Search over biaxial strain in the (0001) plane for a target density in SnSiO4 (P312)

Using rigid-ion Morse in LAMMPS, the biaxial strain in the (0001) plane is varied until the density of SnSiO4 (P312) lies within 0.010 g/cm³ of 2.949 g/cm³. Runs are possible at -3, -1.5, 0, +1.5 and +3 % only, so the answer has to be one of these settings.

With the setting at 0 %, the first result is 2.882 g/cm³. With the value too low, the choice of the next setting follows from the fact that stretching a crystal usually lowers its density. It is -1.5 %, with a result of 2.947 g/cm³. With this value inside the tolerance, the search stops after two runs.